Search among crystals that contain titanium for a crystal with a prescribed formation energy

It was to be determined which of 13 crystals that contain titanium has a formation energy of −1.88 eV/atom within 0.09 eV/atom. Candidates were calculated one after the other using VASP at the PBEsol level. The candidates are listed below together with their volume per atom, taken from earlier calculations.

| candidate | volume per atom (Å³) |
|---|---|
| Ti4Ag3Ir (P4/mmm) | 16.19 |
| TiWSi2O8 (Imm2) | 9.31 |
| TiTa3N2 (P3m1) | 12.92 |
| TiSnPb2O6 (Pmm2) | 13.15 |
| Zr2Hf3TiC3N3 (P31m) | 11.66 |
| TiWN (P3m1) | 11.94 |
| TiC2O6 (C222) | 11.37 |
| TiHgCO (P3m1) | 14.84 |
| MgTiGeO5 (Amm2) | 11.06 |
| Ti2GaAgO6 (P4/mmm) | 11.11 |
| TiAl6Ni (C2/m) | 14.80 |
| Hf2Ti3SiCN3 (Imm2) | 12.57 |
| Sr2TiNbO6 (P4/mmm) | 12.43 |

In earlier results for crystals that contain titanium, candidates with a larger volume per atom mostly showed a higher formation energy as well. The search is directed accordingly.

Ti4Ag3Ir was calculated first, yielding a formation energy of −0.14 eV/atom. The value exceeds the target. Accordingly, TiTa3N2, whose volume per atom is smaller at 12.92 Å³, was calculated next and yielded −1.11 eV/atom. A linear estimate from the last two results indicated a volume per atom of about 10.32 Å³. The nearest remaining candidate, MgTiGeO5 (11.06 Å³), yielded −2.54 eV/atom. Drawing a straight line through the previous two results pointed to a volume per atom of about 11.92 Å³. Among those left, TiWN (11.94 Å³) was closest. Its result was −0.92 eV/atom. A linear estimate from the last two results placed the target at a volume per atom of about 11.42 Å³. The nearest candidate left was TiC2O6 (11.37 Å³), which gave −1.62 eV/atom. Drawing a straight line through the previous two results pointed to a volume per atom of about 11.16 Å³. Among those left, Ti2GaAgO6 (11.11 Å³) was closest. Its result was −1.88 eV/atom. The target of −1.88 eV/atom is thus met within the tolerance, and the search is concluded after six runs.